One candidate at a time, the density of 12 crystals of space group C2/m is calculated with MACE-MPA-0 in MACE 0.3.16 until one comes to 6.4 g/cm³, within 0.2 g/cm³.

Each candidate's mean atomic mass is available in advance, as listed here.

```
candidate   mean atomic mass (u)
CsYNi4As4                  75.63
Sc2InCu3O6                 40.95
HfTi3Se8                   79.49
Ni2CuRu2                   76.61
Si3C2                      21.66
Co2NiPdSi8                 42.30
KHgSe                     106.22
MoSiGe                     65.55
Ge6TeSe5                   79.85
CoNiRu2Si8                 45.37
CoPd5                      98.51
LaLuTl2S4                 106.36
```

In earlier results for crystals of space group C2/m, the density is mostly higher when the mean atomic mass is higher. This is used to choose the next candidate.

1. Run 1 is Ge6TeSe5. Its density is 5.6 g/cm³.
2. Too low. The next choice is KHgSe, whose mean atomic mass is higher at 106.22 u. It yields 5.5 g/cm³.
3. With KHgSe, the result went the wrong way, so the mean atomic mass is not all that counts. The search goes on from here. To bring the value up, LaLuTl2S4 is taken next, with a higher mean atomic mass of 106.36 u. It gives 6.3 g/cm³.

This crystal meets the criterion, so no further candidates are checked.